### Finding the strain along [010] under uniaxial stress at which Si4SnC5 (Cm) reaches a given transverse strain

We want to find the strain along [010] under uniaxial stress that brings the transverse strain of Si4SnC5 (Cm) to -0.093 %, with a tolerance of 0.020 %, using PET-OMAD-S calculations in UPET. The setting cannot be varied freely here, because results can be obtained at -1, -0.5, +0.5 and +1 % and at no other values.

A first calculation at +1 % yields -0.188 %. At this stage the value is too low. It is known that a crystal that is stretched in one direction usually shrinks across it, and so the setting -0.5 % should bring the value closer to the target. The run gives 0.091 %. Drawing a straight line through the last two results, we expect the target near +0.49 %. We therefore run at +0.5 %, the closest setting available, and obtain -0.092 %. The result is within the tolerance of the target, so we stop here, having made three runs.

All of the runs described above appear in the following table, kept in their original order.

```
strain (%)  transverse strain (%)
1                          -0.188
-0.5                        0.091
0.5                        -0.092
```